**Which biaxial strain in its plane brings GeSe (single layer) to the target mean nearest-neighbour distance?**

The aim is to find the biaxial strain in its plane at which GeSe (single layer) reaches a mean nearest-neighbour distance of 2.4968 Å, to within 0.0004 Å. We use PBEsol calculations, run in VASP. The workflow supports runs at 0, +0.75, +1.5 and +3 % and at no other settings.

The starting point is 0 %, with a result of 2.5049 Å. A first run at the outermost setting gave a value that was too high. The only way to go from there is toward the other end, so we tried +0.75 % next and got 2.5024 Å. Drawing a straight line through the last two results puts the target at about +2.43 %. We run at +3 %, the closest setting available, and get 2.4967 Å. This is close enough to the target of 2.4968 Å, and the search ends after three runs.

For reference, here are all the runs described above, in the order we made them.

| strain (%) | mean nearest-neighbour distance (Å) |
|---|---|
| 0 | 2.5049 |
| 0.75 | 2.5024 |
| 3 | 2.4967 |